# Selecting from crystals of space group P4/mmm by maximum zone-centre phonon frequency without LO shift

This record asks which of 11 crystals of space group P4/mmm has a maximum zone-centre phonon frequency without LO shift of 573 cm⁻¹, to within 20 cm⁻¹. The maximum zone-centre phonon frequency without LO shift is calculated for one candidate at a time with MACE-MPA-0 in MACE.

Values of mean nearest-neighbour distance from earlier calculations are listed for every candidate below.

| candidate | mean nearest-neighbour distance (Å) |
|---|---|
| GaAu5P | 2.7154 |
| BaSr2Ta3O9 | 2.1988 |
| NiMoSi2 | 2.5472 |
| Na4OsSN2 | 2.3727 |
| ScTa | 2.9275 |
| Ti2AlCo | 2.6777 |
| LaV2AgO6 | 2.0960 |
| Ni3IrSi8 | 2.3689 |
| GaFe3Co4 | 2.4716 |
| GeSnTeS | 2.9523 |
| Li6Se2ICl | 2.6088 |

Earlier work on crystals of space group P4/mmm suggests that their mean nearest-neighbour distances and maximum zone-centre phonon frequencies without LO shift mostly move in opposite directions, a larger mean nearest-neighbour distance going with a lower maximum zone-centre phonon frequency without LO shift. That guided the selection here.

First candidate: Ti2AlCo, 391 cm⁻¹.

The value is below the target, so Na4OsSN2 is chosen for its smaller mean nearest-neighbour distance of 2.3727 Å. Its result is 450 cm⁻¹.

As the result falls short of the target, the next candidate has a smaller mean nearest-neighbour distance. BaSr2Ta3O9 (2.1988 Å) yields 573 cm⁻¹.

That matches 573 cm⁻¹ closely enough, so the search stops after three runs.